Which of 12 crystals of space group Cmc2_1 has a formation energy of -1.10 eV/atom, to within 0.10 eV/atom? Each candidate is calculated in turn with r2SCAN in VASP.

Earlier calculations give the following mean nearest-neighbour distance for the candidates:

```
candidate  mean nearest-neighbour distance (Å)
AlGa2As3                                2.4511
Mg2PbSe2S                               2.5290
Mg3Hf2O7                                2.0145
CdHg2S3                                 2.5541
Cd2HgTe3                                2.8401
LaTaTe4                                 2.8369
BaSnPbO4                                2.1747
Pd3PtGe4                                2.4907
Li2GeS3                                 2.2635
MoP2                                    2.2630
La3AlO6                                 2.0631
Al2O3                                   1.7235
```

For crystals of space group Cmc2_1, previous results suggest that the formation energy is mostly higher when the mean nearest-neighbour distance is larger, and the candidates are chosen with this in mind.

1. The first calculation, for Al2O3, gives a formation energy of -3.27 eV/atom.
2. The result falls short of the target, so a crystal with a larger mean nearest-neighbour distance is needed. Li2GeS3, with 2.2635 Å, gives -1.05 eV/atom.

That matches the target of -1.10 eV/atom, and the search stops after two runs.